The target is a minimum optical phonon frequency of 73 cm⁻¹, with a tolerance of 3 cm⁻¹. We compute candidates from 9 crystals with the Heusler structure that contain antimony one after the other, using PBEsol in VASP. The table below lists the mean nearest-neighbour distance of each candidate from earlier calculations.

\begin{tabular}{lr}
\hline
candidate & mean nearest-neighbour distance (Å) \\
\hline
KNa2Sb & 3.328 \\
NaAg2Sb & 2.961 \\
NaLi2Sb & 2.933 \\
LuPd2Sb & 2.879 \\
MnCu2Sb & 2.682 \\
Ca2HgSb & 3.271 \\
MgNi2Sb & 2.640 \\
MnNi2Sb & 2.585 \\
FeNi2Sb & 2.564 \\
\hline
\end{tabular}

Among crystals with the Heusler structure that contain antimony, a larger mean nearest-neighbour distance has mostly gone together with a lower minimum optical phonon frequency in earlier results, and the search makes use of this.

For MnNi2Sb, the first candidate, we obtain a minimum optical phonon frequency of 132 cm⁻¹. Too high. Next comes Ca2HgSb, with a larger mean nearest-neighbour distance of 3.271 Å. We obtain 71 cm⁻¹. That is within the tolerance, so the search has found its crystal.